## Finding a crystal with a set elastic constant C33 among crystals of space group R3 that contain oxygen

Among 12 crystals of space group R3 that contain oxygen, we looked for an elastic constant C33 of 326.25 GPa to within 8.00 GPa, calculating one candidate at a time with MACE-MPA-0 in MACE.

Values of volume per atom for all candidates were available from earlier calculations:

| candidate | volume per atom (Å³) |
|---|---|
| LaY2ScO6 | 14.6 |
| Li4TaNb2BiO12 | 11.4 |
| In3BiO6 | 14.1 |
| NaHgAs3O6 | 19.0 |
| Y2GaInO6 | 13.2 |
| Li2TaPO6 | 9.2 |
| LiHgAs3O6 | 19.7 |
| Ca2TiGeO6 | 12.2 |
| KHgAs3O6 | 20.5 |
| VAlCo2O6 | 9.7 |
| Li2NbAsO6 | 10.8 |
| NaLiGeTeO6 | 12.5 |

Earlier results had shown that, for crystals of space group R3 that contain oxygen, the volume per atom and elastic constant C33 mostly move in opposite directions, a larger volume per atom going with a lower elastic constant C33. This informed the choice. A first calculation for LiHgAs3O6 gave 52.22 GPa. This was too low, so a crystal with a smaller volume per atom came next: Li2TaPO6, whose volume per atom is 9.2 Å³. It gave 330.43 GPa. So this was the crystal in question, found after two runs.